The aim was to find which of 13 films with (11-20) faces that contain sulfur has an ionisation energy of 6.07 eV to within 0.08 eV. Candidates were calculated one after another with SIESTA 5.4.2 at the LDA level.

Below, the band gap known from earlier calculations is tabulated for each of the candidates.

```
candidate       crystal structure                   film  band gap (eV)
Mg4Se3S(11-20)                R3m                  6.2 Å           2.70
NaAlSeS(11-20)                R3m                  9.0 Å           1.81
MgSnCS(11-20)                 R3m                  5.7 Å           0.19
MgCdS2(11-20)                P3m1                  8.1 Å           2.66
Zn2SeS(11-20)                P3m1                  3.9 Å           3.28
In2SiS(11-20)                 R3m                  4.3 Å           1.46
CaPbTeS(11-20)                  –  9 Å, S at the surface           1.45
Li2S(11-20)              P6_3/mmc                  3.9 Å           3.02
CdHgS2(11-20)                 R3m                  4.1 Å           1.85
MgZnSeS(11-20)               P3m1                 12.1 Å           2.53
Ge2TeS(11-20)                 R3m                  6.0 Å           0.61
CdHgSeS(11-20)               P3m1                  8.5 Å           1.43
MgCdTeS(11-20)                R3m                  8.6 Å           1.92
```

Earlier results for films with (11-20) faces that contain sulfur show that those with a larger band gap mostly have a higher ionisation energy. This trend was used to guide the choice of candidates.

A value of 5.86 eV was obtained for the first candidate, MgCdTeS(11-20). The result lay below the target. Accordingly, a candidate with a larger band gap was selected, namely MgZnSeS(11-20) (2.53 eV), which gave 6.11 eV. With this value, the crystal sought was found, and no further candidates were examined.